One by one, 10 crystals of space group R3m can be calculated with HSE06 in the unnamed code. The question is which of them has a band gap of 0.96 eV, within 0.02 eV. These calculations start from structures that had already been relaxed with rVV10.

What is known in advance is the mean atomic mass of each candidate, given in the following table.

| candidate | mean atomic mass (u) |
|---|---|
| GePbSe2 | 109.4 |
| SnBiSbTe4 | 137.1 |
| MoTe2 | 117.0 |
| GeSb2Te2S2 | 90.8 |
| ScGeSbS4 | 52.5 |
| GeSnTeSe | 99.5 |
| SnBiSbSe4 | 109.3 |
| SnPbTeSe | 133.1 |
| GeBiSbTe4 | 130.5 |
| SiPbSb2 | 119.7 |

A pattern from earlier results for crystals of space group R3m helps here: those whose mean atomic mass is higher mostly have a band gap that is smaller. First up is GePbSe2, which gives 0.68 eV. The value is below the target, so the next choice is GeSb2Te2S2, with a lower mean atomic mass of 90.8 u, and it gives 0.97 eV. The value lies within the tolerance, which makes this crystal the answer to the search.